## Progress on finding the biaxial strain in its plane that gives WS2 (single layer) the wanted maximum zone-centre phonon frequency without LO shift

Our aim was to locate the biaxial strain in its plane at which WS2 (single layer) has a maximum zone-centre phonon frequency without LO shift of 442.2 cm⁻¹, allowing a deviation of 1.0 cm⁻¹, and we did this through a series of LDA calculations in GPAW. The calculations could only be carried out at -1.5, 0, +1.5 and +3 %, so the answer has to be read from these settings.

A first run at -1.5 % yielded 449.3 cm⁻¹. After the first run, made at an extreme of the range, came out too high, the direction of the search was fixed, and the following run at +1.5 % produced 435.3 cm⁻¹. A straight line through the last two runs reaches the target at about 0.0 %. The nearest available setting is 0 %, and the run there gave 442.8 cm⁻¹. This lies within the tolerance, so the search ended here after three runs.

The table below lists all runs described so far, in the order in which they were made.

```
strain (%)  max. phonon at Γ, no LO shift (cm⁻¹)
-1.5                                       449.3
1.5                                        435.3
0                                          442.8
```